At what biaxial strain in the (110) plane does the volume per atom of Zr3TiO8 (I-42m) reach 10.75 Å³, within 0.02 Å³? Calculations with PBEsol in VASP answer the question. The calculations could be run only at -2, -1, 0, +1 and +2 %.

A first run at 0 % returns 10.92 Å³. The result is too high. Basic physics says that stretching a crystal usually gives it more volume. This makes −1 % the sensible next setting. It returns 10.86 Å³. A straight line through the last two runs reaches the target at about −2.8 %. The nearest available setting is −2 %, which gives 10.76 Å³. That counts as a match for 10.75 Å³. The search stops after three runs.

All of the calculations described so far appear below. They are listed in the order they were run.

```
strain (%)  volume per atom (Å³)
0                          10.92
−1                         10.86
−2                         10.76
```